## Screening crystals that contain arsenic for a prescribed elastic constant C11

Which of the 11 crystals that contain arsenic has an elastic constant C11 of 384.9 GPa? A result within 10.0 GPa is accepted, and the elastic constant C11 is obtained for each candidate separately from PBEsol calculations in the unnamed code.

Earlier calculations provide the volume per atom for every candidate, as given in the following table.

| candidate | structure | volume per atom (Å³) |
|---|---|---|
| InAs | zinc blende | 28.194 |
| Al4AsP3 | R3m | 21.031 |
| TiVAs | P4/nmm | 15.370 |
| In3AsP2 | I-4m2 | 26.287 |
| AlInSbAs | P3m1 | 28.590 |
| TaAs | rock salt | 17.630 |
| In3AsN2 | I-4m2 | 19.057 |
| Ga2In5As7 | R3m | 26.627 |
| Al3AsN2 | I-4m2 | 13.681 |
| PtAs | NiAs type | 17.562 |
| B4AsP3 | R3m | 12.034 |

Earlier results for crystals that contain arsenic show that those with a larger volume per atom mostly have a lower elastic constant C11. This is used to guide the choice of the next candidate.

The first candidate is PtAs, and its elastic constant C11 is found to be 192.9 GPa. The value lies below the target. A candidate with a smaller volume per atom is therefore needed, and B4AsP3, with 12.034 Å³, is calculated, giving 379.7 GPa. The search is concluded here, as this crystal gives the required value.